Maximum zone-centre phonon frequency without LO shift of SiC (wurtzite) as a function of strain along [1-100] under uniaxial stress

For SiC (wurtzite), the strain along [1-100] under uniaxial stress is varied until the maximum zone-centre phonon frequency without LO shift is within 0.60 cm⁻¹ of 821.50 cm⁻¹. All runs use PBEsol in VASP. Calculations are available only at -1.2, 0, +1.2 and +2.4 %.

A first calculation at -1.2 % gives 830.13 cm⁻¹.

The search started at an end of the setting range. That run gave a value above the target, so the remaining candidates all lie on one side of it. +1.2 % is next and gives 821.71 cm⁻¹.

The result matches 821.50 cm⁻¹ within the tolerance. The search ends after two runs.